The question addressed here is what biaxial strain in the (001) plane gives SiGeSn2O8 (Pm) an in-plane stress of 2.63 GPa, to within 0.60 GPa. Each step is a calculation with rigid-ion Morse, carried out in LAMMPS 22 Jul 2025. The available settings are limited to -1.5, -0.75, +0.75 and +1.5 %.

Run 1 is at -1.5 % and gives -5.90 GPa. The value so far is too low. Since more stretching needs more tensile stress, the next run used +0.75 %, which gave 2.73 GPa. With 2.73 GPa at +0.75 %, the condition is satisfied and the search ends after two runs. Between the runs, an interpolated estimate for exactly 2.63 GPa is +0.724 %.